The mean nearest-neighbour distance of 12 crystals of space group I-42m is calculated one candidate after another with PET-MAD-S 1.6 in UPET, until one is within 0.0200 Å of 2.2871 Å. The table lists the mean atomic mass of the candidates, which is already available.

```
candidate     mean atomic mass (u)
TiCu2HgTe4                   110.7
AlIn2AsN4                     48.4
Al4GeSb2Se                    62.9
Cu2ZnSnS4                     54.9
In4GeSb2Se                   106.8
In2Ag7Au5Sn2                 137.9
MgZn3Se4                      67.0
KMg2GaS4                      35.7
Be2GaCuS4                     34.9
Mg2InAgSe4                    73.4
TaCu3S4                       62.5
AlGaAg2S4                     55.1
```

The choice was guided by earlier results for crystals of space group I-42m, in which a higher mean atomic mass mostly comes with a larger mean nearest-neighbour distance.

1. The first calculation is for AlIn2AsN4 and gives 1.9971 Å.
2. The result is too low, so a crystal with a higher mean atomic mass is chosen next: Mg2InAgSe4, with 73.4 u. It gives 2.5886 Å.
3. A straight line through the last two results puts the target at a mean atomic mass of about 60.7 u. Of the crystals left, TaCu3S4 comes nearest, at 62.5 u, and gives 2.2933 Å.

The search ends here, as this crystal fits the target. In total, three runs were made.